At which strain along [0001] under uniaxial stress does the volume per atom of CrWMo2N4 (P3m1) reach 9.27 Å³, within 0.01 Å³? Calculations with PBEsol in VASP answer this. The data set covers -4.5, -3, -1.5 and 0 % and no other settings.

Run 1 is at 0 %. The result is 9.40 Å³. The current value is too high. The next setting is −1.5 %, because stretching a crystal usually gives it more volume. The result is 9.33 Å³.

A straight line through the last two runs reaches the target at about −2.8 %. The nearest available setting is −3 %. It gives 9.27 Å³. The target is met within the tolerance. The search ends after three runs.